Calculations with VASP at the PBE level are employed to determine the strain along [11-20] under uniaxial stress at which the transverse strain of Sr4Se3S (R-3m) equals 0.25 % within 0.03 %. Calculations are available only at -1, -0.5, +0.5 and +1 %, so the answer has to be drawn from these settings.

The search begins at -0.5 %, where the result is 0.13 %. The result so far was too low, and since a crystal that is stretched in one direction usually shrinks across it, the next run used -1 %, which gave 0.26 %. The result is therefore close enough to the target, and the search concluded after two runs.